# Selecting among films with (110) faces by density of states near the Fermi level

A density of states near the Fermi level of 0.9 states/eV per atom, to within 0.1 states/eV per atom, is sought among 11 films with (110) faces. Each candidate in turn is calculated with r2SCAN in the unnamed code. For each candidate, the mean nearest-neighbour distance is already known from previous calculations and is tabulated below.

```json
[
  {"candidate": "Sc5NiAg4(110)", "crystal structure": "P4/mmm", "film": "6.9 Å", "mean nearest-neighbour distance (Å)": 2.79},
  {"candidate": "Mo(110)", "crystal structure": "bcc", "film": "15.6 Å", "mean nearest-neighbour distance (Å)": 2.68},
  {"candidate": "ThSi2(110)", "crystal structure": "I4_1/amd", "film": "7.2 Å", "mean nearest-neighbour distance (Å)": 2.62},
  {"candidate": "Ta3WMo2(110)", "crystal structure": "P4/mmm", "film": "6.8 Å", "mean nearest-neighbour distance (Å)": 2.75},
  {"candidate": "ThGa4Co(110)", "crystal structure": "Cmcm", "film": "8.0 Å", "mean nearest-neighbour distance (Å)": 2.52},
  {"candidate": "Fe3Co5Pt2(110)", "crystal structure": "–", "film": "10 Å, Pt at the surface", "mean nearest-neighbour distance (Å)": 2.41},
  {"candidate": "Li2GaAu(110)", "crystal structure": "F-43m", "film": "6.5 Å", "mean nearest-neighbour distance (Å)": 2.58},
  {"candidate": "Nb4WMo5(110)", "crystal structure": "P4/mmm", "film": "6.8 Å", "mean nearest-neighbour distance (Å)": 2.72},
  {"candidate": "TiVC2(110)", "crystal structure": "P4/mmm", "film": "8.4 Å", "mean nearest-neighbour distance (Å)": 2.05},
  {"candidate": "AlNi(110)", "crystal structure": "–", "film": "12 Å, Al at the surface", "mean nearest-neighbour distance (Å)": 2.45},
  {"candidate": "Sc2Ta2GaAs(110)", "crystal structure": "F222", "film": "6.8 Å", "mean nearest-neighbour distance (Å)": 2.70}
]
```

In earlier results for films with (110) faces, a higher density of states near the Fermi level was mostly found where the mean nearest-neighbour distance was larger. This relation, limited to films with (110) faces, is used to select candidates.

The first candidate is Li2GaAu(110), with a density of states near the Fermi level of 0.4 states/eV per atom. This is too low, so the next candidate has a larger mean nearest-neighbour distance: Sc5NiAg4(110), with 2.79 Å. It gives 0.9 states/eV per atom. That is within the tolerance: Sc5NiAg4(110) gives 0.9 states/eV per atom, and two runs were needed in all.